The question was at which biaxial strain in the (001) plane the mean nearest-neighbour distance of Ni4Hg3Sn3 (P2/m) reaches 2.614 Å, within 0.003 Å. It was answered by calculations with PET-OMat-S in UPET. Calculations are restricted to the settings -1.5, -0.75, 0, +0.75 and +1.5 %, and no others can be run.

A value of 2.644 Å was obtained from the first run, at 0 %. It is known that stretching a crystal usually moves its atoms apart. With the current value too high, the search was therefore moved to -0.75 %, where 2.629 Å was found. By a linear estimate through the last two runs, about -1.50 % would be needed. At -1.5 %, the nearest setting available, 2.613 Å was obtained. The target of 2.614 Å is met within the tolerance, so no further runs were needed.

All runs described above are listed below in the order in which they were made.

| strain (%) | mean nearest-neighbour distance (Å) |
|---|---|
| 0 | 2.644 |
| -0.75 | 2.629 |
| -1.5 | 2.613 |